This report follows a search among 8 crystals with the spinel structure that contain sulfur. The target is a mean nearest-neighbour distance of 2.40 Å within 0.01 Å, and we calculate each candidate with PBEsol in Quantum ESPRESSO 7.5.

Below, we list the mean atomic mass of each candidate, available before the search.

| candidate | mean atomic mass (u) |
|---|---|
| Ga2CdS4 | 54.30 |
| Al2CdS4 | 42.09 |
| Cr2CdS4 | 49.23 |
| In2CdS4 | 67.18 |
| Y2ZnS4 | 53.06 |
| CrNi2S4 | 42.52 |
| V2CuS4 | 41.95 |
| FeCo2S4 | 43.14 |

Among crystals with the spinel structure that contain sulfur, a higher mean atomic mass mostly goes with a larger mean nearest-neighbour distance, according to earlier results. The search uses this to pick candidates. First we calculate V2CuS4 and obtain 2.24 Å. The last value lies below the target, so the next candidate needs a higher mean atomic mass. We choose Cr2CdS4 (49.23 u), which gives 2.40 Å. This is the crystal in question, and the search ends after two runs.